Which of 12 crystals that contain gallium has a Debye temperature of 623 K, within 20 K? The Debye temperature is calculated with PET-OMat-S in UPET for one candidate at a time.

Earlier calculations give the volume per atom of each candidate, listed in the following table.

```
candidate    structure  volume per atom (Å³)
NbGa2Ni9        P4/mmm                11.723
AlGa2In2N5       I-4m2                13.109
ScAl3Ga4S12         R3                18.653
Al4GaBN6          P3m1                10.080
Ga2CoTe4         P-42m                30.705
ThGa2Ru2        I4/mmm                18.587
GaAlSb2           P2/m                30.625
LiGaTe2          I-42d                30.781
Ga3InSb4         I-42m                31.556
Al3GaCo4         Im-3m                11.671
Cr4GaInC2        P-6m2                11.990
Ga3InSb2As2       P3m1                28.408
```

Among crystals that contain gallium, a larger volume per atom mostly goes with a smaller value of Debye temperature, according to earlier results. The search makes use of this.

1. The first candidate is Cr4GaInC2, with a Debye temperature of 512 K.
2. Because the result is too low, Al3GaCo4 is calculated next. Its volume per atom of 11.671 Å³ is smaller, and it yields 531 K.
3. To raise the value, the next candidate is Al4GaBN6, with a smaller volume per atom of 10.080 Å³. Its result is 681 K.

Taken together with the rule that guided the search, the results so far place the volume per atom of the wanted crystal between 10.080 Å³ and 11.671 Å³. None of the untried candidates has a volume per atom in that interval, so the search ends here after three runs. The closest result was that of Al4GaBN6, at 681 K.